Finding the biaxial strain in the (10-10) plane at which BaSi2 (CdI2 type) has the wanted maximum zone-centre phonon frequency without LO shift

The question for BaSi2 (CdI2 type) is at which biaxial strain in the (10-10) plane its maximum zone-centre phonon frequency without LO shift reaches 404.67 cm⁻¹, within 1.00 cm⁻¹. We answer it with r2SCAN calculations in the unnamed code. Only the settings -1.5, -0.75, 0, +0.75 and +1.5 % are available for runs.

The search begins at 0 %, with a result of 401.79 cm⁻¹.

The result falls short of the target, but one run alone cannot show which way to move. We therefore ran -0.75 %, which gives 409.02 cm⁻¹. We stopped here with no setting inside the tolerance. The results for -0.75 % and 0 %, two neighbouring settings, lie on either side of 404.67 cm⁻¹. The closest is 0 % with 401.79 cm⁻¹, and a straight line between the two points reaches the target near -0.30 %.